**Screening crystals that contain mercury for a target formation energy**

One at a time, candidates from 14 crystals that contain mercury are calculated with PET-MAD-S 1.6 in UPET, until one shows a formation energy of -0.839 eV/atom within 0.020 eV/atom. The mean atomic mass of each candidate is already known and is listed below:

\begin{tabular}{lrr}
\hline
candidate & structure & mean atomic mass (u) \\
\hline
Zn3Hg2SeS4 & R3m & 80 \\
GaHgTe2 & I4/mcm & 131 \\
Hg5Se2S3 & R3m & 126 \\
Cd3Hg5S8 & P3m1 & 100 \\
HgSnPbSe3 & P3m1 & 127 \\
Sr4CdHgGe2 & R-3m & 101 \\
AlInHgTe2S2 & C2 & 95 \\
CdHg2SnSe4 & Pmmm & 119 \\
ZnCdHgTe3 & P3m1 & 127 \\
CdHgSn3Se5 & Cm & 106 \\
Cd4HgTe5 & I-4 & 129 \\
Li2HgSiTeSe3 & Cm & 76 \\
Zn4HgS5 & R3m & 62 \\
CdHg3SeS3 & Amm2 & 111 \\
\hline
\end{tabular}

For crystals that contain mercury, earlier results suggest that the formation energy is mostly higher where the mean atomic mass is higher. The choice of candidates follows this trend.

1. The calculation for AlInHgTe2S2, the first candidate, gives -0.628 eV/atom.
2. To bring the value down, a crystal with a lower mean atomic mass is chosen: Li2HgSiTeSe3, at 76 u. It gives -0.770 eV/atom.
3. A straight line through the last two results puts the target at a mean atomic mass of about 67 u. Among the crystals left, Zn4HgS5 comes nearest, at 62 u, and gives -0.841 eV/atom.

Since the value is within the tolerance, this crystal is the answer, and no further crystals need to be checked.